### Finding the pressure that gives LiCoO2 (R-3m) a chosen lattice parameter a

We want to find the pressure at which LiCoO2 (R-3m) has a lattice parameter a of 2.7840 Å, give or take 0.0030 Å. To get there we run r2SCAN calculations in GPAW. Keep in mind that runs are possible only at 0, 5, 10 and 15 GPa, and at no other setting.

The first run is at 0 GPa, and it gives 2.8202 Å.

The result is too high. It helps to recall that pressure usually shortens the lattice parameters. Following that, we try 10 GPa, which gives 2.7820 Å. That falls within the tolerance, so we are done.